For BaSn2PbO6 (I-42m), the biaxial strain in the (001) plane is varied until the band gap reaches 0.94 eV within 0.01 eV. Each run is a PBE calculation in CP2K. The data set covers -3, -1.5, 0, +1.5 and +3 % and no intermediate settings.

The first run, at 0 %, gives 0.88 eV.

Too low so far. A single point cannot tell which way the value moves, so another run is made at -3 %, giving 0.98 eV.

The last two runs, joined by a straight line, point to about -1.8 %. The nearest setting available is -1.5 %, and it gives 0.94 eV.

With the target of 0.94 eV met within the tolerance, the search ends.